The aim is to find, among 15 crystals that contain calcium, a crystal whose density is 5.525 g/cm³, to within 0.100 g/cm³. Candidates are calculated one after the other using PBE in VASP.

The mean atomic mass of each candidate is already known and listed below.

```
candidate                  mean atomic mass (u)
CaLa4CdSe8 (I-4)                             96
Na3CaYSe4 (P-43m)                            57
CaMgRh4O8 (F-43m)                            43
Ca3NbBiO7 (I4mm)                             45
CaCdF4 (R-3m)                                38
SrCaMn2Bi4 (P4mm)                           134
CaSm (R-3m)                                  95
Ca2TaSnO6 (P4/mmm)                           48
CaNiH3 (cubic perovskite)                    20
BaCaTi2O6 (Imm2)                             37
CaMnS3 (P6_3mc)                              38
Ca2PbF6 (P-3m1)                              45
Ca2LiGaO4 (P4/mmm)                           28
Ca2HfO4 (Pbam)                               46
CaMg (Imma)                                  32
```

The choice here is guided by earlier results for crystals that contain calcium, where a higher mean atomic mass has mostly come with a higher density.

Starting with CaMg, the calculation gives 1.675 g/cm³. That is too low, so the next candidate has a higher mean atomic mass: CaLa4CdSe8, with 96 u. It gives 5.970 g/cm³. Drawing a straight line through the two latest results, the target should lie near a mean atomic mass of 89 u. The closest remaining candidate is CaSm (95 u), which yields 3.897 g/cm³. After three runs, the search ends without a match. The results so far and the rule that guided the search point to a mean atomic mass between 95 u and 96 u, but none of the untried candidates falls in that range. The closest result was that of CaLa4CdSe8, at 5.970 g/cm³.